At which pressure does the lattice parameter b of TiNiSi4 (Amm2) reach 3.47 Å, within 0.01 Å? You answer this with r2SCAN calculations in VASP 6.6.1. Only the settings 0, 2.5, 5 and 7.5 GPa are available for runs.

At 0 GPa, the first calculation yields 3.53 Å.

The current value is too high. From physics we know that pressure usually shortens the lattice parameters, so 5 GPa is the sensible next choice. It yields 3.50 Å.

The result approaches the target without reaching it, so 7.5 GPa comes next and gives 3.48 Å.

That meets the target within the tolerance. The search ends here, after three runs.